For InBSbP (R3m), the biaxial strain in the (0001) plane is varied until the mean nearest-neighbour distance comes to 2.1932 Å within 0.0030 Å. Runs use UPET 0.3.1 with PET-OMat-S. Calculations can be run at -1.5, 0, +1.5 and +3 % and at no other settings.

A first run at 0 % yields 2.2011 Å. With the value too high, the search moves toward -1.5 % because stretching a crystal usually moves its atoms apart. That run gives 2.1881 Å. The search ends without a match: the results for -1.5 % and 0 %, adjacent settings, lie on either side of 2.1932 Å, yet both miss the tolerance. -1.5 % comes closest, giving 2.1881 Å. Interpolating linearly between them gives about -0.9 %.